Of 10 crystals that contain bismuth, one is sought whose band gap is 2.02 eV, within 0.10 eV. Runs use r2SCAN+rVV10 in VASP, one candidate after another. Before these calculations, each structure was relaxed using r2SCAN. The table lists the mean atomic mass of each candidate, which is already known.

| candidate | structure | mean atomic mass (u) |
|---|---|---|
| BaRh2Bi2 | I4/mmm | 152.22 |
| Sr4Bi2O | I4/mmm | 112.06 |
| NbBiO4 | Cmmm | 60.98 |
| La2Bi | I4/mmm | 162.27 |
| SiBi12O20 | I23 | 86.54 |
| NaLiBi2Te4 | I-4m2 | 119.79 |
| Bi2TeO6 | Cmce | 71.28 |
| TiRu2BiO6 | R3 | 55.50 |
| AlGaInBiSb4 | I-4 | 113.44 |
| LaAl2BiO6 | P4_2/mcm | 49.78 |

Among crystals that contain bismuth, a higher mean atomic mass has mostly gone with a smaller band gap in earlier results. The search uses this as a guide, within crystals that contain bismuth.

First candidate: NaLiBi2Te4. It gives 0.55 eV. Since the value is too low, Bi2TeO6 is chosen for its lower mean atomic mass of 71.28 u. Its result is 2.00 eV. The crystal matches the target of 2.02 eV, so no further crystals need checking.